**On the isotropic strain required for a given pressure in CdSe (wurtzite)**

The question addressed here is what isotropic strain gives CdSe (wurtzite) a pressure of −1.85 GPa, allowing a deviation of 0.20 GPa. It is answered by calculations with LDA in the unnamed plane-wave code. Runs can be carried out at +0.6, +1.2, +1.8, +2.4 and +3 % and at no other settings.

Starting at +3 %, the calculation returns −4.15 GPa. The result up to this point is too low. Given that compressing the lattice raises the pressure, the setting +1.8 % is taken next, and it gives −2.72 GPa. A straight line through the last two runs reaches the target at about +1.07 %. The nearest available setting, +1.2 %, gives −1.90 GPa. This value meets the target within the tolerance, and the search is therefore complete.